Finding the biaxial strain in the (100) plane that gave YSi (Cmcm) a set in-plane stress

Task: find the biaxial strain in the (100) plane at which the in-plane stress of YSi (Cmcm) reached 2.007 GPa, within 0.400 GPa. Calculations were run with PBE in VASP 6.6.1. The runs were limited to -2.4, -1.2, +1.2 and +2.4 %. No other settings were possible.

The first run, at −2.4 %, gave −4.816 GPa. Result too low. Because more stretching needs more tensile stress, the search moved to −1.2 %, which returned −2.292 GPa.

A linear estimate placed the target at about +0.8 %. The run was made at +1.2 % instead, as the nearest possible setting, and gave 2.064 GPa. That met the target within the tolerance. The search was closed after three runs.